For SiSn3C4 (P-43m), the biaxial strain in the (001) plane is sought that gives an in-plane stress of -2.05 GPa to within 0.40 GPa. Each setting is evaluated with PBE+D3 in CP2K. Because the runs were restricted to -1.6, -0.8, +0.8 and +1.6 %, intermediate settings are not considered here.

For the first run, at +0.8 %, the value obtained is 1.99 GPa.

Given that more stretching needs more tensile stress, and that the present value is too high, the setting -0.8 % follows. Its result is -2.12 GPa.

That value is acceptable, and the search is complete.

An interpolation between the calculated points places exactly -2.05 GPa at about -0.773 %.